At which biaxial strain in the (001) plane does the maximum zone-centre phonon frequency without LO shift of TiO2 (P4_2/mnm) reach 813.38 cm⁻¹, within 3.00 cm⁻¹? Calculations with PBEsol in VASP 6.6.1 answer this. Calculations are available only at -3, -2, -1 and 0 %.

Starting at 0 % gives 793.69 cm⁻¹. With the first run at an extreme setting giving too low a value, the search can continue on one side only. It continues with -2 %, which gives 831.77 cm⁻¹. By a straight line through the last two results, the target lies at about -1.0 %. Run at the nearest setting, -1 %: 812.60 cm⁻¹. The target 813.38 cm⁻¹ is met within the tolerance, which ends the search after three runs.